### On the share of O replaced by N required for a given maximum gap near the Fermi level of BaSrTi2O6 (P4mm)

Calculations with WC, performed in Quantum ESPRESSO 7.5, are used to determine the share of O replaced by N at which BaSrTi2O6 (P4mm) attains a maximum gap near the Fermi level of 1.336 eV, to within 0.050 eV. The structures used here are those obtained from a previous relaxation with r2SCAN. The set of settings at which calculations were possible is limited to 0, 4.17, 8.33 and 16.67 %.

The first calculation, at 0 %, gives 1.814 eV. A value that is too high at an extreme setting leaves only one direction open. Accordingly, 4.17 % was examined next, and it gave 1.311 eV. Since this agrees with the target of 1.336 eV to within the tolerance, the search concludes after two runs.